The question considered here is which of 9 films that contain magnesium has an ionisation energy of 5.0 eV, within 0.1 eV. The ionisation energy is calculated for one candidate at a time with PBE+D3(BJ) in Quantum ESPRESSO 7.5. These calculations start from structures that had been relaxed with PBE.

For each of the candidates, the band gap is already known from previous calculations and is shown below.

```
candidate           crystal structure                     film  band gap (eV)
Mg3Te2Se(10-10)                     –  12 Å, Se at the surface            2.4
MgZnO2(11-20)                    P3m1                    8.2 Å            2.1
MgSiN2(11-20)                     R3m                    6.2 Å            1.7
MgZn4S5(11-20)                      –    8 Å, S at the surface            2.6
Mg3Te2S(10-10)                      –   12 Å, S at the surface            2.3
Mg2Zn8Te5S5(11-20)                  –   8 Å, Te at the surface            2.3
MgTe(10-10)                         –  12 Å, Te at the surface            2.4
MgO(110)                    rock salt                    6.0 Å            2.0
Mg2SO(110)                     P4/mmm                   19.4 Å            3.1
```

Among films that contain magnesium, a larger band gap has generally gone together with a higher ionisation energy in earlier results, and the search makes use of this.

Mg3Te2S(10-10) is calculated first and gives 5.7 eV. This is too high, so a crystal with a smaller band gap is taken next: MgSiN2(11-20), whose band gap is 1.7 eV. It gives 5.0 eV. This value agrees with the target of 5.0 eV within the tolerance, so this crystal is the one sought.